# Finding the pressure that gives YNi2Si2 (I4/mmm) a target density

We search for the pressure that brings the density of YNi2Si2 (I4/mmm) to 5.922 g/cm³ within 0.020 g/cm³, using PW91 in SIESTA 5.4.2. Runs are available at 0, 2, 4, 6 and 8 GPa and at no other setting.

The first run, at 2 GPa, gives 5.841 g/cm³. It is known that pressure raises the density. As the present result is too low, the search continues with 6 GPa and finds 5.995 g/cm³. A straight line through the two latest points meets the target near 4.1 GPa. At 4 GPa, the closest available setting, we obtain 5.918 g/cm³. This is within the tolerance, so the search ends.